We seek the strain along [001] under uniaxial stress at which Al3InP4 (P-43m) attains a uniaxial stress of -0.536 GPa, within 0.070 GPa, using PBEsol calculations in GPAW 26.7.0. Calculations are, however, available only at -1, -0.5, +0.5 and +1 %, so the answer must be drawn from these settings alone.

Starting at +1 %, one obtains 0.771 GPa. Because more stretching needs more tensile stress, a value that is too high indicates which side of the range to explore. The next run, at -0.5 %, yields -0.371 GPa.

Since the previous step fell short, the setting is advanced to -1 %, where the result is -0.732 GPa. The available settings do not permit the target to be met. The results for -1 % and -0.5 %, which are neighbours, lie on either side of -0.536 GPa, yet each misses it by more than the tolerance. -0.5 % gives the closest value, -0.371 GPa. A straight line between the two results crosses the target at around -0.73 %.